For Si5GeC6 (P3m1), I searched for the biaxial strain in the (0001) plane that sets its volume per atom to 10.47 Å³, within 0.04 Å³, using PBE in the unnamed code. The settings available to me were limited to -4.5, -3, -1.5 and 0 %.

I started at 0 % and got 10.78 Å³. So far the value was too high. It is well established that stretching a crystal usually gives it more volume, so the next setting to try was −3 %, and it gave 10.21 Å³.

Fitting a straight line to the last two runs points to about −1.6 %. The nearest setting, −1.5 %, gives 10.49 Å³. That result lies within the tolerance, so three runs were all it took.